**Search over biaxial strain in the (010) plane for a specified density of CuSe2O5 (C2/c)**

We require the biaxial strain in the (010) plane that brings the density of CuSe2O5 (C2/c) to 4.58 g/cm³ (tolerance 0.01 g/cm³). Runs were made with VASP at the rev-vdW-DF2 level. Runs are limited to -1.5, -0.75, 0, +0.75 and +1.5 %, and no intermediate settings are available.

Starting at 0 %, the value obtained is 4.53 g/cm³.

The value so far is too low. Since stretching a crystal usually lowers its density, the next setting is −1.5 %, on the side this indicates. It gives 4.61 g/cm³.

Drawing a straight line through the two most recent results puts the target near −0.94 %. At −0.75 %, the closest available setting, the result is 4.57 g/cm³.

The value falls within tolerance, which concludes the search after three runs.